Choice of biaxial strain in the (001) plane for a target density of SrCaTaGaO6 (I-4)

The density of SrCaTaGaO6 (I-4) should reach 6.29 g/cm³, within 0.01 g/cm³. The biaxial strain in the (001) plane needed for this is found by r2SCAN calculations in VASP. Runs can be made at 0, +1.2, +2.4 and +3.6 % and at no other settings.

The first run, at 0 %, gives 6.58 g/cm³.

As the value is too high and stretching a crystal usually lowers its density, the next run uses +2.4 %. The result is 6.39 g/cm³.

By linear estimate from the last two runs, the target lies at about +3.7 %. The run at +3.6 %, the nearest setting available, gives 6.29 g/cm³.

The result is within tolerance, which ends the search after three runs.